### Finding the biaxial strain in the (001) plane that gives WP2 (Cmc2_1) a chosen strain normal to the plane

We want to find the biaxial strain in the (001) plane at which WP2 (Cmc2_1) has a strain normal to the plane of −0.885 %, give or take 0.200 %. To do so, we run calculations with PBE in VASP 6.6.1. Only the following settings can be computed: -2.4, -1.2, +1.2 and +2.4 %.

At −2.4 %, the starting point, the result is 1.773 %. The value so far is too high. Since a crystal that is stretched in a plane usually gets thinner across it, the next setting to try is +1.2 %, on the side this points to. It gives −0.811 %. The value now falls within the accepted range around the target, so the search is complete after two runs.